## Finding the biaxial strain in the (001) plane that gives HfSiSn2O8 (Cmmm) a chosen minimum direct gap

Sought: the biaxial strain in the (001) plane at which HfSiSn2O8 (Cmmm) has a minimum direct gap of 2.337 eV, within 0.020 eV. Calculations with revTPSS in VASP. Of all settings, only -1.5, 0, +1.5 and +3 % can be used for runs.

Run 1 at +3 %: 1.847 eV.

0 % is tried next, as the first run, made at the outermost setting, came out too low and left settings on one side only. Result: 2.161 eV.

By a straight line through the last two runs, the target lies at about -1.7 %. Run at -1.5 %, the nearest available: 2.336 eV.

The search is complete after three runs, as this result lies within tolerance.